**Which share of Sn replaced by Ge brings Sn4Se3S5 (Cm) to the wanted lattice parameter a?**

We calculate the lattice parameter a of Sn4Se3S5 (Cm) with PBEsol in SIESTA 5.4.2 at several values of the share of Sn replaced by Ge, and stop when it reaches 12.674 Å within 0.030 Å. We restrict the search to 0, 25, 50, 75 and 100 %, since the setup allows runs at these settings only.

Our first run uses 75 % and returns 12.598 Å. Too low so far. To learn which way to go, we add a run at 100 %, which gives 12.070 Å. That step moves away from the target. We therefore try 50 %, on the other side, and get 12.610 Å. Still short of the target, we push further to 25 %, which gives 12.736 Å. Between 25 % and 50 %, which sit next to each other among the available settings, the result crosses 12.674 Å without either run landing within the tolerance. The search reports 25 % as the closest, at 12.736 Å. Linear interpolation gives about 37 %.